For YCuO2 (P6_3/mmc), the strain along [0001] under uniaxial stress is changed until the band gap is 3.901 eV, within 0.006 eV. All runs are done with HSE06 in the unnamed code. Only the values -1.6, -0.8, 0, +0.8 and +1.6 % can be sampled in the calculations.

We start at 0 %. The result is 3.963 eV. The value is too high. With one run, the direction is not yet known. A second run at +0.8 % gives 3.990 eV. A straight line through the last two runs reaches the target at about -1.84 %. The nearest available setting is -1.6 %, which gives 3.899 eV. This meets the target of 3.901 eV within the tolerance. The search ends.